We have 12 films with (110) faces that contain hydrogen. We want one with an ionisation energy of 5.173 eV, give or take 0.100 eV. Each candidate is calculated in turn with HSE06 in VASP. Structure relaxation was done separately, with PBEsol. The band gap of every candidate is known from earlier calculations. Here they are.

```json
[
  {"candidate": "Cs2PtH2Br4(110)", "crystal structure": "–", "film": "8 Å, H at the surface", "band gap (eV)": 3.7},
  {"candidate": "YbH2(110)", "crystal structure": "Pnma", "film": "7.4 Å", "band gap (eV)": 3.6},
  {"candidate": "LiTeH(110)", "crystal structure": "Pmc2_1", "film": "7.4 Å", "band gap (eV)": 3.7},
  {"candidate": "NaHO(110)", "crystal structure": "P2_1/m", "film": "9.4 Å", "band gap (eV)": 4.3},
  {"candidate": "KHS(110)", "crystal structure": "P2_1/m", "film": "9.5 Å", "band gap (eV)": 4.2},
  {"candidate": "Ba2PtH6(110)", "crystal structure": "Cmce", "film": "8.2 Å", "band gap (eV)": 3.0},
  {"candidate": "CaH2(110)", "crystal structure": "fluorite", "film": "17.1 Å", "band gap (eV)": 1.4},
  {"candidate": "LiAlH4(110)", "crystal structure": "P-43m", "film": "8.5 Å", "band gap (eV)": 4.9},
  {"candidate": "KH(110)", "crystal structure": "rock salt", "film": "7.9 Å", "band gap (eV)": 3.2},
  {"candidate": "Mg3HF5(110)", "crystal structure": "–", "film": "10 Å, H at the surface", "band gap (eV)": 4.9},
  {"candidate": "LiH(110)", "crystal structure": "rock salt", "film": "5.6 Å", "band gap (eV)": 4.2},
  {"candidate": "CaHF(110)", "crystal structure": "half-Heusler", "film": "11.5 Å", "band gap (eV)": 4.8}
]
```

The trend holds within films with (110) faces that contain hydrogen. Earlier results link a larger band gap to a higher ionisation energy in most cases. So the band gap guides the choice.

Starting with KH(110), we obtain 4.107 eV. The result is too low. KHS(110) has a larger band gap, namely 4.2 eV. It comes out at 5.363 eV. Above the target, so we move to a smaller band gap. Cs2PtH2Br4(110) (3.7 eV) yields 6.311 eV. This goes against the rule of thumb: Cs2PtH2Br4(110) lies further from the target. The band gap alone does not decide the outcome. We go on. We are above the target. We pick a crystal with a smaller band gap. That is YbH2(110), with 3.6 eV, and it gives 5.234 eV. The target was 5.173 eV. This crystal meets it, so the search stops here.